Which of 14 crystals that contain gold has a bulk modulus of 63 GPa, within 4 GPa? Each candidate is calculated in turn. The calculations use PET-OMAD-S in UPET.

Earlier calculations supply the volume per atom. The table gives it for every candidate.

| candidate | structure | volume per atom (Å³) |
|---|---|---|
| BaAuAs | P6_3/mmc | 26.7 |
| KAu3IN | P3m1 | 27.4 |
| BaGa2Au3 | P-3m1 | 21.7 |
| Li2AgAuSn2 | P-6m2 | 19.0 |
| Cu3AuSn4 | C2/m | 19.3 |
| CuAu2Sn3 | Cmc2_1 | 21.1 |
| Mg2AgAuSb2 | P-4m2 | 22.5 |
| LiAu3 | Cu3Au type | 15.8 |
| NaAuPb | Fmmm | 24.2 |
| InAu2Sn | P-3m1 | 22.1 |
| RbAu3IN | P3m1 | 28.9 |
| Y2Zn2AuPt | P4mm | 19.1 |
| ScAuSi | half-Heusler | 19.1 |
| KAuF4 | I4/mcm | 17.2 |

The candidates are crystals that contain gold. For such crystals that contain gold, earlier results link a larger volume per atom with a lower bulk modulus in most cases. The choice relies on this link. A first calculation for InAu2Sn gives 85 GPa. That is too high. The next candidate has a larger volume per atom. It is NaAuPb, with a volume per atom of 24.2 Å³. It gives 43 GPa. The last two results suggest, on a straight line, a volume per atom of about 23.2 Å³. The nearest candidate still open is Mg2AgAuSb2 (22.5 Å³). Its result is 66 GPa. The match is found. The search ends here, after three runs.